Finding the biaxial strain in the (001) plane at which Sr2TiRuO6 (I4/m) reaches a target mean nearest-neighbour distance

Calculations with SevenNet-0 in SevenNet 0.13.0 are used to locate the biaxial strain in the (001) plane at which Sr2TiRuO6 (I4/m) has a mean nearest-neighbour distance of 2.0958 Å, within 0.0010 Å. Calculations are available only at -1.2, 0, +1.2 and +2.4 %.

A first calculation at +2.4 % yields 2.1162 Å. It is known that stretching a crystal usually moves its atoms apart. Given a result that is too high, the search continued with 0 %, which gave 2.1061 Å. Moving further in the same direction, to -1.2 %, gives 2.0954 Å. The result is close enough to 2.0958 Å to lie within the tolerance, so the search stops here. By interpolation between the runs, the setting for exactly 2.0958 Å is about -1.16 %.